Among 12 sheets that contain zirconium, we look for one whose band gap comes to 0.635 eV, with a tolerance of 0.030 eV. We compute the band gap candidate by candidate, using LDA in CP2K 2026.2.

From earlier calculations, I already know the mean nearest-neighbour distance of every candidate:

```
candidate,form,mean nearest-neighbour distance (Å)
ZrTiSeS2O3,single layer,1.976
ZrBr2,single layer,2.712
ZrNCl,single layer,2.306
ZrTe2,2 layers,2.864
ZrTiTe4,2 layers,2.770
ZrTiAs2Br2,single layer,2.543
ZrTiSn2S8,2 layers,2.439
YZrCl2,single layer,2.644
ZrTiSeO5,single layer,1.882
ZrSe2,2 layers,2.657
ZrS2,2 layers,2.528
ZrTiSnTe6,single layer,2.801
```

The choice follows a trend from earlier results. In sheets that contain zirconium, the band gap is mostly smaller when the mean nearest-neighbour distance is larger.

Our first calculation treats ZrTiAs2Br2 and gives a band gap of 0.000 eV.

The value falls short of the target. We therefore try ZrNCl, which has a smaller mean nearest-neighbour distance of 2.306 Å, and obtain 1.900 eV.

We fit a straight line to the last two results and obtain a mean nearest-neighbour distance of about 2.464 Å for the target. The closest remaining candidate, ZrTiSn2S8 with 2.439 Å, gives 0.644 eV.

This matches 0.635 eV within the tolerance, so the search ends here after three runs.